For Cu (fcc), we seek the strain along [111] under uniaxial stress that brings the mean nearest-neighbour distance to 2.503 Å, allowing a deviation of 0.001 Å. The values come from VASP 6.6.1 calculations with PBE+D3. Calculations are available at 0, +1, +2 and +3 % and at no other settings.

A first calculation is made at +2 % and returns 2.509 Å. Because one result cannot indicate the direction, and this one lies above the target, a second point at +1 % is calculated. It comes out at 2.515 Å. According to a straight line through the two most recent results, the target lies at about +3.0 %. Since the nearest setting available is +3 %, the next run is made there and gives 2.503 Å. Here the result agrees with the target of 2.503 Å to within the tolerance, and the search closes after three runs.